## Matching a set minimum direct gap within films with (010) faces that contain phosphorus

Among 11 films with (010) faces that contain phosphorus, the search looks for a minimum direct gap of 2.2 eV, within 0.1 eV. Each candidate receives its own calculation with PBE in VASP 6.6.1.

Earlier calculations give the mean nearest-neighbour distance of each candidate, as the following table lists.

| candidate | crystal structure | film | mean nearest-neighbour distance (Å) |
|---|---|---|---|
| AlGa3As2P2(010) | Cm | 8.0 Å | 2.387 |
| Al2SbP(010) | Cm | 4.1 Å | 2.399 |
| Ga3As2P(010) | Imm2 | 6.0 Å | 2.424 |
| AlGaTlP3(010) | Imm2 | 8.0 Å | 2.406 |
| AlGa2AsPN(010) | – | 7 Å, As at the surface | 2.059 |
| In3SbAsP(010) | Imm2 | 4.4 Å | 2.610 |
| GaIn2AsP2(010) | Imm2 | 8.3 Å | 2.501 |
| Ga6As5P(010) | Cm | 18.2 Å | 2.439 |
| AlIn4SbP4(010) | Cm | 8.4 Å | 2.513 |
| Al4As3P(010) | Cm | 8.0 Å | 2.408 |
| Al4GaAsP4(010) | Cm | 3.9 Å | 2.317 |

Earlier results for films with (010) faces that contain phosphorus show that those with a larger mean nearest-neighbour distance mostly have a smaller minimum direct gap. This guides the choice of candidates. AlIn4SbP4(010) comes first and gives 1.3 eV. Since the value lies below the target, the search picks Al4GaAsP4(010), whose mean nearest-neighbour distance of 2.317 Å is smaller. It gives 2.2 eV. The search ends here, after two runs, with this crystal as the answer.